The goal is a mean nearest-neighbour distance of 2.674 Å for LiIn2CuTe4 (I-4), with a tolerance of 0.001 Å. We vary the biaxial strain in the (001) plane and calculate each case with PET-MAD-S 1.6 in UPET. Not every setting can be computed. The runs are limited to 0, +1, +2 and +3 %.

We start at +3 %. The result is 2.689 Å. Here the result is too high. Since stretching a crystal usually moves its atoms apart, we can tell where to look rather than guess. The next run uses +1 %, and it yields 2.673 Å. This meets the target of 2.674 Å within the tolerance. The search took two runs.